At what strain along [110] under uniaxial stress does the volume per atom of SiO2 (rutile) equal 8.209 Å³ to within 0.010 Å³? This is determined by PBE calculations in VASP. Calculations are available only at the following settings: -1.2, 0, +1.2 and +2.4 %.

The first run, at 0 %, gives 8.046 Å³. It is known that stretching a crystal usually gives it more volume. With the present value too low, the next run uses +1.2 % and gives 8.126 Å³. The linear estimate based on the last two runs is +2.4 %. At +2.4 %, the nearest setting available, the result is 8.209 Å³. The result lies within the tolerance, so the search ends here.